Search among crystals of space group P4/nmm for a given volume per atom

Which of 11 crystals of space group P4/nmm has a volume per atom of 19.003 Å³, within 0.600 Å³? The volume per atom is calculated with MACE-MPA-0 in MACE 0.3.16, one candidate at a time. The candidates and their known mean atomic masses:

```
candidate,mean atomic mass (u)
HfCd,145
CrWN,83
TiAlN2,26
NaZnP,40
ZrSiS,50
NdRh2As2,100
NdSbTe,131
CeAsS,82
LaPdSb2,122
KYTiO4,34
Fe2As,62
```

Among crystals of space group P4/nmm, a higher mean atomic mass has mostly gone with a larger volume per atom in earlier results, and the choice follows this. CrWN is run first and yields 10.928 Å³. To bring the value up, NdSbTe follows, whose mean atomic mass of 131 u is higher. Result: 30.201 Å³. The last two results, on a straight line, call for a mean atomic mass near 103 u. NdRh2As2 comes closest with 100 u and gives 18.485 Å³. With this result the search is complete: this crystal meets 19.003 Å³.